The aim is to find the share of Se replaced by Te that gives In3Se2S (single layer) a lattice parameter b of 20.59 Å, to within 0.05 Å. Runs with PET-OMAD-S in UPET settle the question. Runs are available only at the following settings: 0, 25, 50, 75 and 100 %.

The first calculation is done at 75 % and comes out at 21.23 Å. Too high so far. To find out which way to move, a second run is done at 25 %, with a result of 20.77 Å. Drawing a straight line through the last two results puts the target near 5 %. The closest setting on offer is 0 %, and it gives 20.58 Å. The result lies within the tolerance, and the search is finished.